# Selection of crystals of space group P6_3mc by entropy at 298 K

Which of 9 crystals of space group P6_3mc has an entropy at 298 K of 9 J/(K·mol of atoms), within 1 J/(K·mol of atoms)? The entropy at 298 K is calculated for one candidate at a time with PET-OMAD-S in UPET 0.3.1. From earlier calculations, the candidates have the following mean nearest-neighbour distances.

```
candidate  mean nearest-neighbour distance (Å)
MgS                                       2.44
KSnAs                                     2.90
KSnP                                      2.81
KSnSb                                     3.10
NaSnN                                     2.30
NaSnP                                     2.71
KSnBi                                     3.18
SiC                                       1.89
CdS                                       2.52
```

Earlier results for crystals of space group P6_3mc show that those with a larger mean nearest-neighbour distance mostly have a higher entropy at 298 K, which guides the choice of candidates.

1. Starting with KSnP, the result is 38 J/(K·mol of atoms).
2. Too high, so the search turns to a smaller mean nearest-neighbour distance, choosing SiC (1.89 Å), which gives 9 J/(K·mol of atoms).

It is thus the crystal sought, found after two runs.